For ZrMo3Te8 (Pm), the aim is to find the pressure at which the density comes to 7.408 g/cm³ within 0.020 g/cm³. Calculations with rVV10, carried out in the unnamed code, settle the matter. Only the settings 0, 0.5, 1 and 2 GPa are open to calculation, which means that the value in question has to be located within this fixed set.

Starting at 0 GPa, one obtains 7.104 g/cm³. It is known that pressure raises the density. With the current value too low, this fixes the side on which the search must continue, and the run with 0.5 GPa returned 7.195 g/cm³.

Drawing a straight line through the last two points, one expects the target near 1.67 GPa. The run at 2 GPa, the nearest setting to this, yields 7.409 g/cm³. The result falls within the tolerance of the target, and the search is complete after three runs.